## The lattice parameter a of Hf3Ti3C4 (P3m1) as a function of the pressure

This section asks which pressure gives Hf3Ti3C4 (P3m1) a lattice parameter a of 3.179 Å, within 0.005 Å. Each run is an r2SCAN calculation in GPAW. Runs are only possible at the following settings: 0, 4, 8, 12 and 16 GPa.

At 0 GPa, the starting point, the result is 3.192 Å. So far the value is too high. Since pressure usually shortens the lattice parameters, the next run moves to the side that this points to, with 4 GPa, and gives 3.168 Å. The search ends without a setting that meets the tolerance. The target of 3.179 Å lies between the results for 0 GPa and 4 GPa, two neighbouring settings, but neither is close enough. The nearer of the two is 4 GPa, with 3.168 Å, and a straight line between the two results reaches the target at about 2.2 GPa.